The aim is to find the biaxial strain in the (0001) plane that brings the mean nearest-neighbour distance of SnSeS (P3m1) to 2.6490 Å, to within 0.0020 Å. Calculations use PBE+D3(BJ) in GPAW 26.7.0. Runs can only be done at -1.6, -0.8, 0, +0.8 and +1.6 %.

Starting at 0 %, the calculation yields 2.6398 Å.

So far the result is too low. Given that stretching a crystal usually moves its atoms apart, +0.8 % is the natural next step, and it gives 2.6483 Å. The target of 2.6490 Å is thus met within the tolerance after two runs.